The target was a band gap of 4.35 eV, with a tolerance of 0.30 eV, and the candidates were 16 crystals of three elements. Each run used G0W0@HSE06 in VASP and covered a single candidate. All crystal structures had been relaxed beforehand with PBEsol.

Before any runs were made, the mean atomic mass of every candidate was available, and the table listed it.

```
candidate  structure  mean atomic mass (u)
NbGaF8          Cmmm                    31
CrSbO3           R3c                    44
GaBN2           P3m1                    27
Li4GeO4         Cmcm                    18
InAgS2          R-3m                    72
CsNa2As      Heusler                    63
RbMnSb        P4/nmm                    87
MgGeAs2        I-42d                    62
CsMnSb        P4/nmm                   103
ZnSiAs2        I-42d                    61
Al2AsP        Pmn2_1                    40
ScNbF8          Amm2                    29
AgBiS2           R3m                    95
Ti2N2O        Cmc2_1                    28
KHS           Pmc2_1                    24
NbTlF8          Amm2                    45
```

Among crystals of three elements, earlier results showed that the band gap was mostly smaller where the mean atomic mass was higher. The search followed this trend.

The search started with KHS. Its band gap was 5.99 eV. Being too high, the result led to the choice of CrSbO3, a crystal with a higher mean atomic mass of 44 u, which yielded 4.53 eV. With the value inside the tolerance around the target of 4.35 eV, this crystal was the answer, found after two runs.